The aim is to find, among 14 crystals that contain lead, one with a formation energy of -0.7591 eV/atom, within 0.1000 eV/atom. Candidates are calculated one after the other with PBEsol in VASP.

The table lists the volume per atom of every candidate, taken from earlier calculations.

```json
[
  {"candidate": "ZrCu2PbS4", "structure": "Pm", "volume per atom (Å³)": 19.37},
  {"candidate": "Si5GePb2", "structure": "Cm", "volume per atom (Å³)": 24.40},
  {"candidate": "ZrPb2O", "structure": "Cmmm", "volume per atom (Å³)": 24.14},
  {"candidate": "ZrTiPb2O6", "structure": "P4/mbm", "volume per atom (Å³)": 12.96},
  {"candidate": "HgPb3S4", "structure": "Pm-3m", "volume per atom (Å³)": 24.39},
  {"candidate": "Lu2Pd2Pb", "structure": "P4/mbm", "volume per atom (Å³)": 20.86},
  {"candidate": "Zr2PbO3", "structure": "P-6m2", "volume per atom (Å³)": 14.35},
  {"candidate": "Si4Sn5Pb7", "structure": "P3m1", "volume per atom (Å³)": 33.05},
  {"candidate": "BeSn2Pb2Te5", "structure": "P4mm", "volume per atom (Å³)": 29.07},
  {"candidate": "Pt10Si2SnPb", "structure": "Pmmm", "volume per atom (Å³)": 15.97},
  {"candidate": "TlPbBrCl2", "structure": "Pmma", "volume per atom (Å³)": 35.49},
  {"candidate": "Si3Ge2PbC2", "structure": "R3m", "volume per atom (Å³)": 16.19},
  {"candidate": "ScPb2BiO6", "structure": "Fm-3m", "volume per atom (Å³)": 14.07},
  {"candidate": "Sn2PbO3", "structure": "P2_1/m", "volume per atom (Å³)": 18.20}
]
```

Among crystals that contain lead, a larger volume per atom has mostly gone with a higher formation energy in earlier results. The search uses this as a guide. The search starts with BeSn2Pb2Te5, which gives -0.0067 eV/atom. Too high. A crystal with a smaller volume per atom is chosen, ZrPb2O (24.14 Å³), and gives -0.5113 eV/atom. A straight line through the last two results puts the target at a volume per atom of about 21.72 Å³. Of the remaining candidates, Lu2Pd2Pb comes nearest (20.86 Å³) and gives -0.8090 eV/atom. This matches -0.7591 eV/atom within the tolerance. The search ends here.